The biaxial strain in the (110) plane is varied for SiC (zinc blende). The aim is a lattice thermal conductivity at 300 K of 416 W/(m K), with a tolerance of 4 W/(m K). The unnamed code computes each run with r2SCAN. The available settings are 0, +0.5, +1 and +1.5 %. No others can be used.

The first run is at +1.5 %. It gives 392 W/(m K). An extreme setting was tried first. The value there is too low. Only one direction is left open. Setting +0.5 % is run next. It yields 441 W/(m K). From the last two runs, a straight line gives about +1.01 %. We take +1 %, the nearest setting. It returns 417 W/(m K). The result is close enough to 416 W/(m K). No further run is needed.